For Ba3Ti2TaO9 (P4/mmm), the volume per atom should come to 13.473 Å³, within 0.010 Å³, and the task is to find the strain along [100] under uniaxial stress that does this. Calculations are made with PBE in VASP 6.6.1. For reference, the settings that can be run are -4.5, -3, -1.5 and 0 %. Values in between cannot be computed directly.

I start at 0 %, which gives 13.561 Å³.

The value so far is too high. Since stretching a crystal usually gives it more volume, the next run moves to −3 %, which gives 13.379 Å³.

A straight line through the last two runs reaches the target at about −1.5 %. The nearest available setting is −1.5 %, which gives 13.469 Å³.

With this result inside the tolerance, the search is complete after three runs.